Among 9 crystals of space group I-4m2 that contain phosphorus, we searched for one with a minimum direct gap of 2.296 eV, within 0.030 eV, calculating one candidate at a time with VASP 6.6.1 at the HSE06 level. Prior to these calculations, all structures were relaxed with PBEsol.

The previously known mean atomic masses of the candidates are collected in the following table.

| candidate | mean atomic mass (u) |
|---|---|
| Al5As4P | 46.56 |
| Ga2InP3 | 57.86 |
| Al2GaAsP2 | 43.43 |
| Al3As2P | 43.63 |
| Al5As2P3 | 37.77 |
| AlGa4As4P | 63.65 |
| Al2Ga2InP5 | 46.31 |
| Ga4InP5 | 54.86 |
| GaIn2P3 | 65.38 |

Earlier results for crystals of space group I-4m2 that contain phosphorus show that those with a higher mean atomic mass mostly have a smaller minimum direct gap. This guides the choice among the candidates.

A first calculation for Al2GaAsP2 gives 2.518 eV.

Being too high, this led us to a candidate with a higher mean atomic mass, namely Ga4InP5 (54.86 u), for which the calculation gives 2.185 eV.

As the result is too low, Al5As4P was taken next because of its lower mean atomic mass, 46.56 u, and it gives 2.284 eV.

The target of 2.296 eV is met by Al5As4P, with 2.284 eV, after three runs.